Calculations with PBE, performed in the unnamed plane-wave code, are used to locate the biaxial strain in the plane normal to [001] at which GaN (zinc blende) has a shortest interatomic distance of 1.973 Å, within 0.001 Å. Within this study, a crystal can be computed at -1.5, -0.5, 0, +0.5 and +1.5 % only.

Starting at 0 % gives a value of 1.970 Å.

It is well established that stretching a crystal usually moves its atoms apart. As the current result was too low, the setting +1.5 % was the sensible next choice, and it returned 1.979 Å.

A straight line through the previous two results meets the target at approximately +0.50 %. Running at the nearest available setting, +0.5 %, gives 1.973 Å.

This satisfies the requirement. The setting +0.5 % gives 1.973 Å, close enough to 1.973 Å, after three runs.